PBE calculations in VASP 6.6.1 are run one candidate at a time to find which of 9 point defects in crystals that contain indium has a defect formation energy of 2.435 eV, within 0.200 eV.

Each candidate's maximum shift of a host atom, known from earlier calculations, is given in the following table.

| candidate | crystal structure | defect | max. shift of a host atom (Å) |
|---|---|---|---|
| InP3 | R-3m | In vacancy, cell of 31 atoms | 0.17 |
| In2CuAgSe4 | I-4 | Ag vacancy, cell of 31 atoms | 0.17 |
| Sc4InN5 | C2/m | Li interstitial, cell of 31 atoms | 0.29 |
| AlGa3In2N6 | Pm | Al-on-Ga antisite (site 3 of 3), cell of 24 atoms | 0.06 |
| Al3Ga2InN6 | Cm | Al-on-Ga antisite (site 2 of 2), cell of 36 atoms | 0.06 |
| AlGa3InSb5 | Imm2 | Al-on-Sb antisite (site 5 of 5), cell of 30 atoms | 0.16 |
| AlGaIn2O6 | P-6m2 | Ga interstitial, cell of 31 atoms | 1.08 |
| Al2In3Sb3As2 | Imm2 | Sb-on-In antisite (site 2 of 3), cell of 30 atoms | 0.16 |
| In5SbAsP3 | R3m | As-on-P antisite (site 2 of 3), cell of 30 atoms | 0.07 |

Among point defects in crystals that contain indium, a larger maximum shift of a host atom has mostly gone with a higher defect formation energy in earlier results. The search uses this as a guide.

The search begins with the Sb-on-In antisite in Al2In3Sb3As2, which gives 1.408 eV. The Li interstitial in Sc4InN5 follows, as its maximum shift of a host atom of 0.29 Å is larger and the last result was too low. The result is 2.393 eV. This matches the target of 2.435 eV within the tolerance, and after two runs the crystal sought has been found.